The task: among 10 crystals of space group P4_2/mnm, find one with a bulk modulus of 201 GPa, give or take 6 GPa. Each candidate is calculated separately with PBEsol, using VASP 6.6.1. We start from the formation energy of the candidates, which earlier calculations provide:

```
candidate	formation energy (eV/atom)
NiF2	-1.6364
GaP	-0.3193
MgAs2O6	-1.6306
AlN	-1.4821
TiO2	-3.1443
BeO	-2.8264
GeO2	-1.7892
CdO	-0.9980
ZrO2	-3.4938
HfO2	-3.6321
```

For crystals of space group P4_2/mnm, earlier results show the formation energy and the bulk modulus mostly moving in opposite directions, so a higher formation energy suggests a lower bulk modulus. That guides our choice.

First up is AlN, with a result of 190 GPa. Since the result is too low, MgAs2O6 comes next. Its formation energy of −1.6306 eV/atom is lower. The calculation gives 196 GPa. So this crystal is the one we were looking for.